The aim of this series is to determine at which biaxial strain in the (001) plane the minimum direct gap of ZrO2 (P4_2/nmc) reaches 5.97 eV, within 0.03 eV. Calculations with HSE06@PBE in GPAW are used to answer this. Prior to these calculations, the crystal structures had been relaxed with PBE. The runs are restricted to 0, +1.2, +2.4 and +3.6 %, and no other settings are available.

The initial run was made at 0 % and produced 6.14 eV. The first run used the setting at one end of the range, and its value came out too high. That leaves only the settings on one side, so +1.2 % is tried next. It gives 5.96 eV. The search is therefore complete, having required two runs in total. An interpolation between the runs indicates that a value of exactly 5.97 eV corresponds to roughly +1.13 %.